### Adjusting the strain along [0001] under uniaxial stress to set the volume per atom of TiNbN2 (P-6m2)

In this section, the strain along [0001] under uniaxial stress was sought at which the volume per atom of TiNbN2 (P-6m2) reached 9.948 Å³ to within 0.009 Å³. The runs were made with PBEsol in VASP 6.6.1. Only the settings 0, +1, +2 and +3 % were open to calculation.

At 0 %, the first calculation yielded 9.892 Å³.

Because stretching a crystal usually gives it more volume, and the value up to this point was too low, +1 % was taken as the next setting. It yielded 9.953 Å³.

Since the value was within the tolerance, the search concluded, having required two runs in all.

Interpolated between the runs, the setting for exactly 9.948 Å³ came out at about +0.92 %.